## Locating the biaxial strain in the (001) plane that yields the required density in KLaRu2O6 (Amm2)

At which biaxial strain in the (001) plane does the density of KLaRu2O6 (Amm2) come to 6.306 g/cm³, within 0.010 g/cm³? Calculations with PBEsol, run in Quantum ESPRESSO, are used to find out. Results can only be obtained for 0, +1.5, +3 and +4.5 %.

The first run, at 0 %, gives 6.585 g/cm³. At this stage the result is too high. It is known that stretching a crystal usually lowers its density, so the search moved to +1.5 %, which gave 6.491 g/cm³. A straight line through the last two runs reaches the target at about +4.5 %. The nearest available setting is +4.5 %, which gives 6.307 g/cm³. This meets the target within the tolerance, so the search is complete after three runs.